Sought here is the share of Al replaced by Cu that gives TiAl (P4/mmm) a mean nearest-neighbour distance of 2.723 Å within 0.005 Å. The values come from PET-OMAD-S in UPET. At settings other than 0, 25, 50, 75 and 100 %, no runs can be done.

Starting at 0 % yields 2.797 Å.
With the first run at a limit of the range and its value too high, the remaining choices all lie on one side. The run at 25 % yields 2.771 Å.
A straight line through the last two runs reaches the target at about 71 %. The nearest available setting, 75 %, gives 2.713 Å.
Between 25 % and 75 % the target is crossed. A run at 50 %, in between, gives 2.725 Å.
The target of 2.723 Å is met within the tolerance, and the search is complete after four runs.
By interpolation, the setting for exactly 2.723 Å is roughly 54.2 %.